Problem: find a crystal among 11 crystals of space group Pm-3m with an effective electron mass of 0.44 mₑ, within 0.01 mₑ. Method: calculate the effective electron mass with PBE in VASP 6.6.1, candidate by candidate. From earlier calculations we know the band gap of each candidate. These values are collected below.

| candidate | band gap (eV) |
|---|---|
| Ca3ZnO4 | 1.0 |
| Cs12BiSb3 | 0.5 |
| Li8Te3O | 1.5 |
| Na4BrF3 | 5.0 |
| K8SeO3 | 1.4 |
| Ba4SeS3 | 2.2 |
| Ba4Se3O | 1.4 |
| Ca4SO3 | 2.9 |
| Mg3CdO4 | 1.1 |
| Sc3InN4 | 0.5 |
| BaPb3Se4 | 0.7 |

In crystals of space group Pm-3m, as earlier results show, the effective electron mass is mostly larger where the band gap is larger. This points to which candidate to take. For the first candidate, Li8Te3O, the calculation gives 0.39 mₑ. This is too low, so the next candidate should have a larger band gap: Ca4SO3, with 2.9 eV. It gives 0.52 mₑ. A straight line through the last two results puts the target at a band gap of about 2.0 eV. Among the remaining candidates, Ba4SeS3 comes nearest, with 2.2 eV, and gives 0.44 mₑ. No further crystals need to be checked, since this one is within the tolerance of the target.